## Finding the strain along [110] under uniaxial stress that gives MoSiGe (I4mm) its desired density

Calculations with PBE, performed in Quantum ESPRESSO, are used to locate the strain along [110] under uniaxial stress at which MoSiGe (I4mm) has a density of 7.271 g/cm³, within 0.010 g/cm³. Within this study, a crystal can be computed at 0, +1.5, +3 and +4.5 % only.

The search begins at 0 %, where the result is 7.518 g/cm³. It is well established that stretching a crystal usually lowers its density. As the current result was too high, the setting +1.5 % was the sensible next choice, and it returned 7.437 g/cm³. A linear estimate from the two most recent results points to roughly +4.6 %. The closest setting that can be used is +4.5 %, and it yields 7.275 g/cm³. That is close enough to the target of 7.271 g/cm³, so the search stops after three runs.